### Search over strain along [1-100] under uniaxial stress for a target volume per atom in CdS (wurtzite)

The question was at which strain along [1-100] under uniaxial stress the volume per atom of CdS (wurtzite) reaches 24.78 Å³, within 0.01 Å³. We answered it with PBEsol calculations in VASP 6.6.1. The possible settings were -0.5, 0, +0.5 and +1 %, and runs were restricted to these.

A first run was made at 0 % and gave 24.82 Å³. Because stretching a crystal usually gives it more volume and the last result was too high, the next setting followed directly: -0.5 %. Its run gave 24.78 Å³. The value was within the tolerance, so we stopped after two runs.